# Search over biaxial strain in the (11-20) plane for a target volume per atom of YAlO3 (P6_3/mmc)

The aim is a volume per atom of 12.59 Å³ for YAlO3 (P6_3/mmc), within 0.03 Å³, and the biaxial strain in the (11-20) plane needed for it is determined by calculation (PBE, VASP). The choice of setting is confined to 0, +1.5, +3 and +4.5 %, as runs cannot be performed anywhere else.

A first run was made at 0 %, giving 12.00 Å³.
Because stretching a crystal usually gives it more volume, a value that is too low indicates on which side the next setting should lie. The run is therefore made with +1.5 %. It gives 12.18 Å³.
The linear estimate based on the last two runs is about +4.9 %. Since +4.5 % is the nearest available setting, it was chosen, giving 12.61 Å³.
The search was completed after three runs: +4.5 % gives 12.61 Å³, which meets the target.

All completed runs are given in the following table, listed in the order in which they were made.

| strain (%) | volume per atom (Å³) |
|---|---|
| 0 | 12.00 |
| 1.5 | 12.18 |
| 4.5 | 12.61 |